The biaxial strain in the (0001) plane at which HfSe2 (CdI2 type) reaches a chosen strain normal to the plane

At which biaxial strain in the (0001) plane does HfSe2 (CdI2 type) have a strain normal to the plane of 0.27 %, within 0.06 %? To find out, we run PBE+D3(BJ) calculations in GPAW at several settings. Here the available settings are -1.5, -0.75, +0.75 and +1.5 %, and results exist for no others.

The search opens with a run at +1.5 %, which gives -0.61 %.

We know that a crystal that is stretched in a plane usually gets thinner across it. With the value so far too low, this tells us to continue with +0.75 %, and that run yields -0.30 %.

Drawing a straight line through the last two results, we expect the target near -0.63 %. We therefore run at -0.75 %, the closest available setting, and obtain 0.28 %.

That is close enough to the target, and the search is complete after three runs.

Each run mentioned above appears once in the table that follows, in the order it was done.

```
strain (%)  normal strain (%)
1.5                     -0.61
0.75                    -0.30
-0.75                    0.28
```